## Search over pressure for a chosen lattice parameter c of TaNb4CN4 (Amm2)

Goal: a lattice parameter c of 25.59 Å for TaNb4CN4 (Amm2), within 0.02 Å, by adjusting the pressure. All runs use r2SCAN in VASP 6.6.1. Runs are possible at 0, 4, 8 and 12 GPa, and at no settings outside this list.

Starting at 0 GPa, I get 25.71 Å. At this point the result was too high. It is known that pressure usually shortens the lattice parameters, so the next run used 8 GPa and gave 25.49 Å. From the last two runs, a linear estimate gives roughly 4.4 GPa. I use 4 GPa, as close as the settings allow, and get 25.60 Å. This result is close enough to the target of 25.59 Å, and I end the search after three runs.